The question addressed is which of 12 crystals of four elements reaches a mean nearest-neighbour distance of 2.880 Å, within 0.040 Å. The mean nearest-neighbour distance is obtained candidate by candidate from r2SCAN calculations in VASP.

The following table gives the known mean atomic mass for every candidate.

\begin{tabular}{lrr}
\hline
candidate & structure & mean atomic mass (u) \\
\hline
Zr6HfRuN8 & P2/m & 58.7 \\
Ca3MgC4N8 & R-3m & 19.0 \\
CaFeClO2 & C2/m & 32.7 \\
Zr2NbAlO8 & I-4 & 35.9 \\
ScTaSn2O6 & P4/mmm & 55.9 \\
HgSiH2O4 & Pmc2\_1 & 36.8 \\
IrMoSiGe & Pmm2 & 97.2 \\
La3Ti2AlO9 & P4/mmm & 45.6 \\
Hf3TiAl2C2 & P-6m2 & 82.7 \\
Ba4BiPO & I4mm & 115.0 \\
AlAgW2O8 & P2/c & 52.5 \\
Li2NbBiO6 & Fm-3m & 41.2 \\
\hline
\end{tabular}

The choice of candidates is guided by earlier results for crystals of four elements, in which a higher mean atomic mass mostly accompanies a larger mean nearest-neighbour distance. The first calculation, for Zr2NbAlO8, gives 1.892 Å. As the result falls short of the target, the next candidate should have a higher mean atomic mass. IrMoSiGe, at 97.2 u, is chosen and yields 2.602 Å. Since the result is too low, the search moves to a higher mean atomic mass. The candidate Ba4BiPO, whose mean atomic mass is 115.0 u, gives 2.902 Å. The search among the crystals is therefore complete, with this crystal meeting the target of 2.880 Å.